On the pressure required for a given volume per atom in Na2Te (antifluorite)

At which pressure does the volume per atom of Na2Te (antifluorite) reach 26.2 Å³, within 0.3 Å³? This was determined by PET-OMAD-S calculations in UPET. The available settings are limited to 0, 1.5, 3, 4.5 and 6 GPa.

A first calculation at 0 GPa gives a value of 31.8 Å³. The result up to this point is too high. Given that pressure lowers the volume per atom, the setting 1.5 GPa is taken next, and it gives 29.7 Å³.

A linear estimate from the last two results places the target near 4.0 GPa, so the next run is made at 4.5 GPa, yielding 27.0 Å³. According to a straight line through the last two values, the target should be met at roughly 5.4 GPa. The run at 6 GPa, the nearest setting available, gives 26.0 Å³. This value meets the target within the tolerance, and the search is therefore complete.